For Zn3CdO4 (Pm), the biaxial strain in the (001) plane giving a density of 5.58 g/cm³ within 0.02 g/cm³ is sought through BLYP calculations in the unnamed plane-wave code. The accessible settings are limited to -3, -1.5, 0, +1.5 and +3 %.

The first run, at +1.5 %, gives 5.51 g/cm³. At this stage the result is too low. It is known that stretching a crystal usually lowers its density. The search therefore moves to -1.5 %, which yields 5.68 g/cm³.

Following a straight line through the latest pair of runs points to roughly +0.3 %. The calculation at 0 % returns 5.59 g/cm³. Since this matches the target of 5.58 g/cm³ within the tolerance, no further runs are needed.